Finding a target elastic constant C44 among crystals with the spinel structure

We search 11 crystals with the spinel structure for an elastic constant C44 of 60 GPa within 3 GPa, running PBEsol in the unnamed plane-wave code on one candidate after another.

For each candidate, the mean nearest-neighbour distance is known from earlier calculations and appears in the following table.

```json
[
  {"candidate": "Cr2CdO4", "mean nearest-neighbour distance (Å)": 2.01},
  {"candidate": "Cr2CdTe4", "mean nearest-neighbour distance (Å)": 2.72},
  {"candidate": "Cr2CdSe4", "mean nearest-neighbour distance (Å)": 2.53},
  {"candidate": "ZnAl2O4", "mean nearest-neighbour distance (Å)": 1.92},
  {"candidate": "Sc2ZnO4", "mean nearest-neighbour distance (Å)": 2.04},
  {"candidate": "ZnIn2O4", "mean nearest-neighbour distance (Å)": 2.07},
  {"candidate": "MgIn2O4", "mean nearest-neighbour distance (Å)": 2.08},
  {"candidate": "CaIn2O4", "mean nearest-neighbour distance (Å)": 2.20},
  {"candidate": "ZnGa2O4", "mean nearest-neighbour distance (Å)": 1.98},
  {"candidate": "Al2CuO4", "mean nearest-neighbour distance (Å)": 1.92},
  {"candidate": "MgRh2O4", "mean nearest-neighbour distance (Å)": 2.02}
]
```

For crystals with the spinel structure, earlier results link a larger mean nearest-neighbour distance to a lower elastic constant C44 in most cases, and the search follows this trend.

First, Al2CuO4 yields 80 GPa.

To bring the value down, we pick a crystal with a larger mean nearest-neighbour distance, ZnIn2O4 at 2.07 Å. It gives 71 GPa.

Fitting a straight line to the last two points gives a mean nearest-neighbour distance of roughly 2.25 Å. Of the remaining crystals, CaIn2O4 comes closest at 2.20 Å. It yields 58 GPa.

This crystal satisfies the target of 60 GPa within the tolerance, and the search closes after three runs.